The question is at what share of Al replaced by B the transverse speed of sound of AlN (wurtzite) equals 7.1 km/s, give or take 0.2 km/s. Each run is a PET-OMAD-S calculation in UPET. The choice is limited to 0, 50, 75 and 100 %. Settings in between can't be run.

Run one is at 75 % and yields 7.9 km/s. The value is above the target. To see which way the setting acts, we try 0 % and get 6.0 km/s.

A straight line through the last two runs reaches the target at about 43 %. The nearest available setting is 50 %, which gives 7.0 km/s. That matches 7.1 km/s within the tolerance, so no more runs are needed.